Among 11 crystals of space group C2/m, we seek one whose volume per atom is 13.04 Å³ within 0.50 Å³, calculating candidates one by one with MACE-MPA-0+D3(BJ) in MACE 0.3.16.

The search can draw on the mean atomic mass, which is known for every candidate:

| candidate | mean atomic mass (u) |
|---|---|
| ZnCd3O4 | 58.3 |
| HfSn2Se6 | 98.9 |
| V2Zn2O7 | 31.3 |
| Mg2N2O7 | 17.1 |
| Mg2GeSnO6 | 33.6 |
| Sc2AlAg3O6 | 44.7 |
| MgCdCl4 | 46.4 |
| In2Ge2O7 | 44.3 |
| GeSnSe4 | 84.5 |
| YSc6N7 | 32.6 |
| Li2TaNbO6 | 38.4 |

Within crystals of space group C2/m, those with a higher mean atomic mass have mostly shown a larger volume per atom in earlier results, and the selection follows this rule.

The search opens with Li2TaNbO6, at 11.94 Å³.

Since the result falls short of the target, the next choice is In2Ge2O7, whose mean atomic mass of 44.3 u is higher. It yields 13.25 Å³.

In2Ge2O7 meets the target with 13.25 Å³, after two runs.